In this part we want to find which of 11 crystals of three elements has a minimum direct gap of 1.774 eV, within 0.200 eV. The minimum direct gap is calculated for one candidate at a time with HSEsol in VASP. Before these calculations, the crystal structures had been relaxed with PBE.

The table below lists the mean atomic mass of each candidate, which we already know.

```
candidate	structure	mean atomic mass (u)
Ti2N2O	Cc	28
Zr3TiO8	Amm2	37
ScGaO3	C2/m	33
ZrSiO4	P2	31
TaVO5	Pm	45
K2SiO3	C2/c	26
HgZnTe2	P6_3mc	130
ScInN2	P4/mmm	47
HfGe5N8	Pm	47
LaAlO3	I4/mcm	43
ZnSnN2	P-4m2	53
```

To pick candidates, we used a trend from earlier results for crystals of three elements. There, a higher mean atomic mass mostly comes with a smaller minimum direct gap. We started with Ti2N2O, which gives 2.526 eV. The value is above the target, so we picked Zr3TiO8, which has a higher mean atomic mass (37 u). Its result is 4.353 eV. Against our rule of thumb, Zr3TiO8 ends up further from the target. This shows that the mean atomic mass is not the only thing that counts, so we continued the search. With the result too high, the next choice is ZnSnN2, which has a higher mean atomic mass (53 u). The calculation gives 0.904 eV. This is too low, so next we tried a crystal with a lower mean atomic mass: LaAlO3, whose mean atomic mass is 43 u. It gives 4.991 eV. This is too high, so next we tried a crystal with a higher mean atomic mass: ScInN2, whose mean atomic mass is 47 u. It gives 1.700 eV. That is close enough, so this is the one.